The elastic constant C44 across crystals of space group P4/mmm that contain copper: a search for a set value

Among 13 crystals of space group P4/mmm that contain copper, one with an elastic constant C44 of 127.28 GPa to within 4.00 GPa is sought. Candidates are calculated one after another, using PBEsol in the unnamed code. The mean nearest-neighbour distance of each candidate is known from earlier calculations and is listed below.

<table>
<tr><th>candidate</th><th>mean nearest-neighbour distance (Å)</th></tr>
<tr><td>Al2CoCu</td><td>2.477</td></tr>
<tr><td>Ti5Cu3</td><td>2.667</td></tr>
<tr><td>Cu2AgIr</td><td>2.588</td></tr>
<tr><td>AlNi2Cu</td><td>2.477</td></tr>
<tr><td>AlCu2W</td><td>2.546</td></tr>
<tr><td>Ti3NbCu2</td><td>2.673</td></tr>
<tr><td>CuIr2W</td><td>2.644</td></tr>
<tr><td>Al4CuRh5</td><td>2.537</td></tr>
<tr><td>NbCu6Mo</td><td>2.534</td></tr>
<tr><td>Al4Ni5Cu</td><td>2.458</td></tr>
<tr><td>Ti2AlCu</td><td>2.695</td></tr>
<tr><td>AlCu2Mo3</td><td>2.632</td></tr>
<tr><td>InCuSn2</td><td>3.151</td></tr>
</table>

Among crystals of space group P4/mmm that contain copper, a larger mean nearest-neighbour distance has in earlier results mostly gone with a lower elastic constant C44, and the choice is made accordingly.

Starting with Al4CuRh5, the calculated elastic constant C44 is 120.95 GPa.

This is below the target, so a crystal with a smaller mean nearest-neighbour distance is taken next: NbCu6Mo, with a mean nearest-neighbour distance of 2.534 Å. It gives 119.93 GPa.

Against the rule of thumb, NbCu6Mo lies further from the target than the previous candidate. The mean nearest-neighbour distance is therefore not the only factor, and the search goes on. Since the value falls short of the target, the search moves to a smaller mean nearest-neighbour distance and takes Al2CoCu (2.477 Å). Its result is 125.56 GPa.

With this result the target of 127.28 GPa is met within the tolerance, and the search among the crystals ends here.